Goal: a formation energy of −1.011 eV/atom, within 0.100 eV/atom, among 14 crystals of space group P4mm. Candidates are run singly with MACE-MPA-0+D3(BJ) in MACE.

For each candidate, the volume per atom is available from earlier calculations. The values are as follows.

| candidate | volume per atom (Å³) |
|---|---|
| MgTiO3 | 12.6 |
| NaZr2BiO6 | 14.8 |
| TiSnPb2O6 | 13.4 |
| BaTiO3 | 13.0 |
| CdPbO2 | 17.9 |
| Sr2ZrSnO6 | 14.1 |
| ZnSn3O4 | 17.2 |
| Ba2ZrTiO6 | 14.2 |
| Ba3ZrTi2O9 | 13.7 |
| Ag2ICl | 24.9 |
| CaZr3Pb2O9 | 14.8 |
| TaGaPb2N4 | 15.0 |
| ZrHfPb2O6 | 14.6 |
| ZrTiPb2O6 | 13.8 |

Earlier results for crystals of space group P4mm show that those with a larger volume per atom mostly have a higher formation energy. This guides the choice of the next candidate.

Candidate one, TiSnPb2O6, yields −2.071 eV/atom.

The value is too low. CdPbO2, whose volume per atom is larger at 17.9 Å³, gives −1.058 eV/atom.

This is close enough to −1.011 eV/atom. The crystal sought has been found after two runs.